Among 13 crystals of space group Pm-3m that contain fluorine, the one with a lattice parameter a of 5.322 Å is to be found, to within 0.060 Å. The candidates are calculated one at a time in the unnamed code with r2SCAN.

Before the search is started, the mean atomic mass is known for every candidate, as shown below.

\begin{tabular}{lr}
\hline
candidate & mean atomic mass (u) \\
\hline
CsK3F4 & 41 \\
Cs3KF4 & 64 \\
CaCd3F8 & 44 \\
Ca3ZnF8 & 28 \\
Li4ClF3 & 15 \\
CaPb3F8 & 68 \\
Li4Cl3F & 19 \\
Cs3RbF4 & 70 \\
NaLi3F4 & 15 \\
Ca3CdF8 & 32 \\
CaZn3F8 & 32 \\
CsRb3F4 & 58 \\
Ca3PbF8 & 40 \\
\hline
\end{tabular}

Among crystals of space group Pm-3m that contain fluorine, a higher mean atomic mass has mostly been found together with a larger lattice parameter a in earlier results. The search is guided by this rule.

1. A value of 5.569 Å is obtained for Ca3PbF8, the first candidate.
2. The value is too high. The next candidate is therefore Ca3CdF8, whose mean atomic mass of 32 u is lower, and 5.428 Å is found for it.
3. If a straight line is drawn through the last two results, the target is expected at a mean atomic mass of about 26 u. The closest candidate left is Ca3ZnF8 (28 u), for which 5.327 Å is obtained.

This crystal is therefore the one that was looked for, and the search is complete.